### The pressure at which LaYGa2O6 (P4/mmm) reaches a given volume per atom

We seek the pressure at which LaYGa2O6 (P4/mmm) has a volume per atom of 11.129 Å³, to within 0.030 Å³, and determine it with PET-OMat-S calculations in UPET. Only a discrete set of settings can be examined here, namely 0, 3, 6 and 9 GPa.

We begin at 0 GPa and obtain 11.647 Å³. It helps here to recall that pressure lowers the volume per atom. The value obtained so far is too high, so the next run uses 6 GPa, on the side this indicates, and yields 11.284 Å³.

Drawing a straight line through the last two results, we expect the target at about 8.6 GPa. The closest setting we can use is 9 GPa. It gives 11.124 Å³. The target of 11.129 Å³ is thus met within the tolerance, and the search ends.